The question is which of 11 crystals of three elements has a shear modulus equal to 54 GPa to within 3 GPa. Candidates are calculated one after another with PET-MAD-S 1.6, using UPET 0.3.1. The volume per atom of each candidate, known from earlier calculations, is listed below.

```
candidate         structure  volume per atom (Å³)
La5PN4                 C2/m                  19.6
CuAsS2                 Pnma                  19.8
Al2SbP                P-4m2                  24.7
MgSnO3     cubic perovskite                  12.6
AlCuAg2                Pmm2                  15.1
Al5As4P                Imm2                  22.4
W2MoC3                  R32                  10.5
Ti2AlCu              I4/mmm                  14.8
Sr2HgPt                 R3m                  36.4
Al4BiSb3               Pmm2                  30.2
HfPtSi2              Pmc2_1                  16.3
```

For crystals of three elements, earlier results indicate that volume per atom and shear modulus mostly move in opposite directions: a larger volume per atom goes with a lower shear modulus. This relation is used to select candidates.

Run 1, CuAsS2: 21 GPa.

Since the value falls short of the target, the search moves to a smaller volume per atom. AlCuAg2, at 15.1 Å³, gives 37 GPa.

The value is too low. MgSnO3, with its smaller volume per atom of 12.6 Å³, is calculated next and yields 84 GPa.

The two most recent results, on a straight line, reach the target at a volume per atom of approximately 14.2 Å³. Calculated next: Ti2AlCu (14.8 Å³), with 55 GPa.

The search is complete: the crystal sought has been identified after four runs.